Screening crystals of space group R-3m for a target elastic constant C12

Which of 13 crystals of space group R-3m has an elastic constant C12 of 73.59 GPa, within 5.00 GPa? We calculate the elastic constant C12 with PBE in VASP, one candidate at a time.

Earlier calculations give the mean nearest-neighbour distance of each candidate, listed in the table below.

```
candidate  mean nearest-neighbour distance (Å)
Sn2TeSe                                  3.098
Zr2Si                                    2.629
CsK3Cl4                                  3.249
GaInN2                                   2.217
SiC                                      1.762
BaSrF4                                   2.574
Na2Sn2O3                                 2.285
MgPb3Se4                                 2.992
CsRbBr2                                  3.573
InCuO2                                   1.942
InAlN2                                   2.158
NaBiF4                                   2.367
LiPO2                                    2.129
```

Among crystals of space group R-3m, earlier results show the elastic constant C12 mostly falling as the mean nearest-neighbour distance rises: a larger mean nearest-neighbour distance usually means a lower elastic constant C12. This guides the search.

Our first run is for Sn2TeSe, which gives 21.28 GPa. We need a higher result, which points to a smaller mean nearest-neighbour distance. BaSrF4, with 2.574 Å, gives 42.35 GPa. Drawing a straight line through the last two points, we expect the target at a mean nearest-neighbour distance of about 1.797 Å. We pick SiC, whose mean nearest-neighbour distance of 1.762 Å is nearest, and get 72.85 GPa. The result is within the tolerance, and this crystal is the one the search was after.